Among 10 crystals that contain titanium, the aim is a maximum zone-centre phonon frequency without LO shift of 349 cm⁻¹ (tolerance 20 cm⁻¹). Candidates are calculated one by one using HSE06 in the unnamed plane-wave code.

Below, each candidate is given with its bulk modulus from prior calculations.

| candidate | bulk modulus (GPa) |
|---|---|
| TiO2 (rutile) | 241.4 |
| Ti2N2O (I4/mmm) | 190.4 |
| TiAlPt2 (P4/mmm) | 212.3 |
| TiAl5Rh (P4/mmm) | 124.8 |
| TiCo2Si2 (I4/mmm) | 205.4 |
| TiCu3 (Fm-3m) | 140.0 |
| Ti3AsO2 (P-3m1) | 195.0 |
| ZrTiC2 (P-3m1) | 251.4 |
| Ti2WSi2 (P4/mbm) | 199.8 |
| Ti3N (P6_322) | 181.1 |

Guided by earlier results for crystals that contain titanium, in which the maximum zone-centre phonon frequency without LO shift is mostly higher where the bulk modulus is higher, the search proceeds accordingly.

1. We start with ZrTiC2, which gives 720 cm⁻¹.
2. This is too high, so a crystal with a lower bulk modulus follows: Ti2N2O, with 190.4 GPa. It gives 783 cm⁻¹.
3. Ti2N2O departs from the rule of thumb, as its result lies further from the target. Factors beyond bulk modulus play a role. To lower the result, the search moves to a lower bulk modulus with TiAl5Rh (124.8 GPa), which gives 362 cm⁻¹.

After three runs, this crystal is identified as the one sought.